The question is which of 8 crystals of space group P3m1 that contain nitrogen has an effective hole mass of 0.22 mₑ, within 0.01 mₑ. I calculated the effective hole mass one candidate at a time with RPBE in SIESTA. All geometries had been relaxed with PBEsol before I ran these calculations.

Earlier calculations give the band gap of each candidate, listed in the table below.

<table>
<tr><th>candidate</th><th>band gap (eV)</th></tr>
<tr><td>AlB3P2N2</td><td>1.11</td></tr>
<tr><td>ScGa3In2N6</td><td>0.87</td></tr>
<tr><td>Y2ScAlIn4N8</td><td>1.05</td></tr>
<tr><td>Al5InN6</td><td>1.63</td></tr>
<tr><td>Ga3In2BN6</td><td>0.84</td></tr>
<tr><td>YGa3In2N6</td><td>0.76</td></tr>
<tr><td>ScGaInN3</td><td>1.69</td></tr>
<tr><td>AlGaIn4N6</td><td>0.36</td></tr>
</table>

Among crystals of space group P3m1 that contain nitrogen, a larger band gap has mostly gone with a larger effective hole mass in earlier results. I relied on that when picking candidates. I started with ScGa3In2N6, which gives 0.54 mₑ. This is too high, so a crystal with a smaller band gap is next: AlGaIn4N6, with 0.36 eV. It gives 0.22 mₑ. So this is the crystal I was looking for.